## Mean nearest-neighbour distance of HgCdTe2 (P3m1) as a function of biaxial strain in the (0001) plane

We sought the biaxial strain in the (0001) plane at which the mean nearest-neighbour distance of HgCdTe2 (P3m1) reaches 2.7869 Å within 0.0010 Å, using Stillinger-Weber calculations in LAMMPS. Calculations are available only at the following settings: -2, -1, 0, +1 and +2 %.

The first setting, 0 %, gives a value of 2.7995 Å. It is known that stretching a crystal usually moves its atoms apart. As the value so far was too high, the search moved to −1 %, where the result was 2.7869 Å. With the target of 2.7869 Å reproduced within the tolerance, the search is complete.